The question here is the biaxial strain in the (010) plane at which ZrHf3O8 (C222) attains a density of 7.416 g/cm³, within 0.009 g/cm³, and it is answered by calculations with PET-OMat-S+D3(BJ) in UPET. Runs could be performed at -1, 0, +1 and +2 % and at no other settings.

The first run, at +1 %, gives 7.363 g/cm³.

The value so far was too low. Since stretching a crystal usually lowers its density, the next run moved to −1 %, which gave 7.478 g/cm³.

The last two runs, joined by a straight line, point to about +0.1 %. The closest available setting, 0 %, gives 7.420 g/cm³.

That result is within the tolerance, and no further runs were needed.